## Tuning the mean nearest-neighbour distance of PtS (P4_2/mmc) by biaxial strain in the (001) plane

The aim is to find the biaxial strain in the (001) plane at which PtS (P4_2/mmc) has a mean nearest-neighbour distance of 2.3150 Å, to within 0.0007 Å. The runs use WC in GPAW. Only the settings -1.5, -0.75, 0, +0.75 and +1.5 % are available, so the search is limited to these values.

At 0 %, the first result is 2.3115 Å. The value so far is too low. Since stretching a crystal usually moves its atoms apart, we move to +0.75 %, which gives 2.3150 Å. That is within the tolerance, and the search ends after two runs.